Which crystal should we pick? The candidates are 11 crystals that contain lithium. The goal is an effective hole mass of 0.822 mₑ, within 0.100 mₑ. We compute the effective hole mass of each candidate separately, with PBE in SIESTA. Keep in mind where the structures come from. They were relaxed earlier with PBEsol.

The table below lists the minimum direct gap for each candidate. These values come from earlier calculations.

```
candidate          minimum direct gap (eV)
LiNbBi2O6 (Pm)                         2.8
LiNbO3 (R-3c)                          2.6
Li2NbBiO6 (R-3)                        1.7
NaLiB2Br8 (Amm2)                       4.7
LiScAs2O7 (C2)                         3.7
LiGaSeS (Pmn2_1)                       0.9
Li7TaO6 (R3)                           4.7
LiLu4AlS8 (F-43m)                      1.0
LiNbO3 (C2/m)                          3.7
NaLiTa2O6 (R3)                         3.3
Li2TiZnH8 (P-1)                        1.3
```

Among crystals that contain lithium, a larger minimum direct gap mostly goes with a larger effective hole mass. This guides our choice.

1. We begin with Li2NbBiO6. Its calculated effective hole mass is 2.130 mₑ.
2. Too high, so the next pick has a smaller minimum direct gap. That is LiGaSeS, at 0.9 eV, and it comes out at 0.803 mₑ.

This crystal is the one we were looking for.